Candidates are taken from 12 crystals that contain oxygen and calculated one by one with the unnamed plane-wave code at the r2SCAN level, until one has a volume per atom within 0.2 Å³ of 11.4 Å³. Mean atomic mass of the candidates, known in advance:

```
candidate	mean atomic mass (u)
HfO2 (P2_1/c)	70
CuO (WC type)	40
NaNbO3 (cubic perovskite)	33
HfO2 (Pa-3)	70
CO (CsCl type)	14
HfO2 (rutile)	70
Cd3O (Pm-3n)	88
SnO2 (fluorite)	50
HfO2 (P4_2/mnm)	70
NiO2 (C2/m)	30
TiO2 (fluorite)	27
PbO2 (rutile)	80
```

In earlier results for crystals that contain oxygen, mean atomic mass and volume per atom mostly rise together: a higher mean atomic mass means a larger volume per atom. This informs which candidate is tried.

Candidate 1: SnO2, result 10.8 Å³. Below target. A candidate with a higher mean atomic mass is taken: HfO2 (P2_1/c), mean atomic mass = 70 u, giving 11.5 Å³. Search complete: this crystal meets 11.4 Å³.